# The biaxial strain in the (001) plane at which Ta3AgPtW3 (Pmmm) reaches a target density

We ask at which biaxial strain in the (001) plane the density of Ta3AgPtW3 (Pmmm) reaches 17.724 g/cm³, within 0.020 g/cm³. We answer this with r2SCAN calculations in the unnamed plane-wave code. Calculations are available only at -2.25, -1.5, -0.75 and 0 %.

The initial setting is 0 %. It yields 17.467 g/cm³. The current result is too low. It is known that stretching a crystal usually lowers its density. This points to -0.75 %, which yields 17.592 g/cm³. The last two runs define a straight line. This line meets the target at about -1.54 %. We use -1.5 %, the nearest available setting, and obtain 17.723 g/cm³. This is within the tolerance, so no further run is needed.

The table below gives every run in chronological order.

```
strain (%)  density (g/cm³)
0                    17.467
-0.75                17.592
-1.5                 17.723
```